Our target is an in-plane stress of -0.81 GPa for Te (P3_221), within 0.20 GPa. We vary the biaxial strain in the (11-20) plane and calculate each setting with PBE+D3(BJ) in VASP 6.6.1. The answer has to come from a fixed set of settings, because runs are possible only at -2, -1, +1 and +2 %.

We start with -2 % and obtain -1.93 GPa. The value so far is too low. Since more stretching needs more tensile stress, we move to +1 %, which gives 0.81 GPa. The last two runs, joined by a straight line, put the target at about -0.8 %. We take -1 % as the nearest setting and find -0.91 GPa. The result matches -0.81 GPa within the tolerance, which ends the search.